Here we search for the biaxial strain in the (10-10) plane that gives CdCO3 (R-3c) a band gap of 4.448 eV, within 0.004 eV. Each run is a calculation with HSE06@PBE in GPAW 26.7.0. A different method, PBE, was used earlier to relax the crystal structures. Only the settings -3.6, -2.4, -1.2 and 0 % can be used for the runs, so we have to pick from this list.

At 0 %, the first calculation gives 4.376 eV.

Here is what we know so far: the first run used the end of the range, and its value is too low. The remaining settings all lie on one side of it. Trying -1.2 % next, we get 4.420 eV.

A straight line through the last two runs reaches the target at about -2.0 %. The nearest setting available is -2.4 %, and it gives 4.450 eV.

This falls within the tolerance, so the search is finished.